PBEsol calculations in VASP are used to identify, among 11 crystals of four elements, a crystal whose minimum direct gap equals 0.6 eV within 0.1 eV. One candidate is calculated at a time. The following table lists the candidates together with their formation energy, taken from earlier calculations.

| candidate | formation energy (eV/atom) |
|---|---|
| NaYGe2O6 (P4/mmm) | -2.22 |
| TaBi2AsO8 (P2/c) | -1.76 |
| Zn7HgTe2Se6 (Amm2) | -0.53 |
| CdBiS2Cl (Pnma) | -0.67 |
| BaCaZr2O6 (Fm-3m) | -3.31 |
| K6NbAsSe8 (R3) | -0.92 |
| LaYSc2O6 (Cm) | -3.55 |
| TiZnBi2O6 (R3) | -1.90 |
| MgTiAl2O6 (R-3) | -3.01 |
| CsRbGe2Cl6 (P4/mmm) | -1.36 |
| Na3TaNb2O9 (Cmmm) | -2.63 |

Among crystals of four elements, a smaller minimum direct gap has mostly been found together with a higher formation energy in earlier work. The selection is guided accordingly.

Calculation of the first candidate, NaYGe2O6, gives 2.1 eV. The result lies above the target, and the next candidate is therefore CdBiS2Cl, whose formation energy is higher at -0.67 eV/atom. A value of 1.9 eV is obtained. A higher formation energy is sought next because the value is too high, and Zn7HgTe2Se6, with a formation energy of -0.53 eV/atom, gives 0.6 eV. This crystal is therefore the one sought, and the search was ended after three runs.